**Finding a target volume per atom within crystals of space group Pm-3m**

The task is to find, among 15 crystals of space group Pm-3m, a crystal whose volume per atom is 17.812 Å³, within 0.900 Å³. Each candidate is calculated in turn with SevenNet-0 as implemented in SevenNet. As a guide, the known values of the mean atomic mass are listed below for each candidate.

```
candidate	mean atomic mass (u)
Li3IrN	45.41
Ba3GeO	100.12
Zr3NbN4	52.83
SrPb3O4	96.65
TaMo3C4	64.61
SrSn3Te4	119.27
CeB6	29.28
Al4As3P	45.46
ZrHf3N4	85.34
Mn3GaN	49.71
Lu3ScS4	87.26
Mn3PdN	57.05
MgZn3Se4	67.04
Ta4N	147.56
Cr3GaP	51.34
```

For crystals of space group Pm-3m, earlier results indicate that the volume per atom is mostly larger when the mean atomic mass is higher. The search makes use of this.

Starting with ZrHf3N4, we obtain a volume per atom of 11.838 Å³. Since the result is too low, the next candidate should have a higher mean atomic mass. We choose SrSn3Te4, with 119.27 u, and obtain 35.253 Å³. The last two results define a straight line that reaches the target at a mean atomic mass of about 94.00 u. The nearest candidate still available is SrPb3O4, with 96.65 u, and its result is 18.142 Å³. The search thus ends with this crystal, which meets the target within the tolerance.